Finding the pressure that gives LiCuCl2 (R-3m) a chosen band gap

Which pressure brings the band gap of LiCuCl2 (R-3m) to 3.22 eV, give or take 0.04 eV? Runs with r2SCAN in GPAW settle it. The available runs cover 0, 3, 6, 9 and 12 GPa and nothing in between.

A first run at 6 GPa returns 2.89 eV.

The result lies below the target, and one run cannot tell whether to raise or lower the setting. A second run at 12 GPa probes this and gives 3.20 eV.

This result falls inside the tolerance, and the search stops here.